Among 11 crystals that contain magnesium, we look for one with a refractive index of 1.88 within 0.02, calculating the refractive index with r2SCAN in the unnamed code for one candidate at a time. The table below collects the band gap of every candidate from earlier calculations.

```
candidate           band gap (eV)
MgF2 (rutile)                8.07
MgAl2O4 (R3m)                5.49
MgZnO2 (R3m)                 1.99
MgO (rock salt)              5.68
MgZnSe2 (R3m)                2.24
CaMgC2O6 (R-3)               5.87
Mg2Al3GaO8 (Cm)              4.85
Mg2AlGa3O8 (Cm)              3.63
MgTe (zinc blende)           3.11
MgGa2O4 (R3m)                3.31
MgC2 (rutile)                2.91
```

For crystals that contain magnesium, earlier results link a larger band gap to a mostly lower refractive index, and the search relies on this link. We calculate Mg2Al3GaO8 first and obtain 1.76. We continue with Mg2AlGa3O8, whose band gap is smaller at 3.63 eV, because the last result is too low. This yields 1.84. From a linear estimate through the last two results, the target lies at a band gap of about 3.02 eV. The closest remaining crystal, MgTe (3.11 eV), gives 2.23. The last two results, joined by a straight line, point to a band gap of about 3.58 eV. Among the candidates left, MgGa2O4 with 3.31 eV is nearest, and its result is 1.89. The value lies within the tolerance, so this is the crystal in question and no further candidates need checking.